## Finding the pressure that gives V2GeSn (Pmmm) a chosen mean nearest-neighbour distance

At what pressure does the mean nearest-neighbour distance of V2GeSn (Pmmm) reach 2.6120 Å, within 0.0020 Å? We answer this with calculations using PBEsol in VASP 6.6.1. Only the following settings are available for runs: 0, 4, 8 and 12 GPa.

At 0 GPa, the starting point, the result is 2.6288 Å. Because pressure usually brings the atoms closer together, a result that is too high points toward 4 GPa. Running at 4 GPa, we obtain 2.6111 Å. We have reached the target of 2.6120 Å within the tolerance, which ends the search.